I want to find the strain along [001] under uniaxial stress at which the transverse strain of InP (zinc blende) reaches 0.556 %, within 0.100 %, using rev-vdW-DF2 calculations in CP2K 2026.2. My runs have to be done at one of -3, -1.5, +1.5 and +3 %.

The first run, at +1.5 %, gives -0.525 %. So far the result is too low. I know that a crystal that is stretched in one direction usually shrinks across it, so the next setting to try was -3 %. It gave 1.104 %.

A straight line through the last two runs reaches the target at about -1.5 %. The nearest setting available is -1.5 %, which gives 0.542 %. That matches 0.556 % within tolerance. Done.